Which of these 13 crystals of space group Imm2 that contain silicon has a transverse speed of sound of 2.640 km/s, within 0.070 km/s? I answered this with PET-OMat-S calculations in UPET, one candidate after another. The candidates and their mean atomic masses, which are already known:

| candidate | mean atomic mass (u) |
|---|---|
| CoNiPtSi6 | 53.5 |
| SiGeSn2 | 84.5 |
| SiGe7Sn2 | 77.4 |
| SiGe4Sn | 72.9 |
| Ta2V2Si7Ge | 61.1 |
| Ta2W2Si7Ge | 83.2 |
| SiGe9 | 68.2 |
| Si2Ge3SnN8 | 36.1 |
| LaCeAl2Si2 | 64.9 |
| Si9Sn | 37.1 |
| La2Pt2SiGe | 128.1 |
| Si4GeSn | 50.6 |
| Hf2SiPbO8 | 60.0 |

Earlier results for crystals of space group Imm2 that contain silicon show that those with a higher mean atomic mass mostly have a lower transverse speed of sound. I use this to guide the choice.

The first run, on Si9Sn, gives 4.311 km/s.

The result is too high. Next is SiGe7Sn2, whose mean atomic mass is higher at 77.4 u, and it gives 2.666 km/s.

This crystal meets the target within the tolerance, and I stopped after two runs.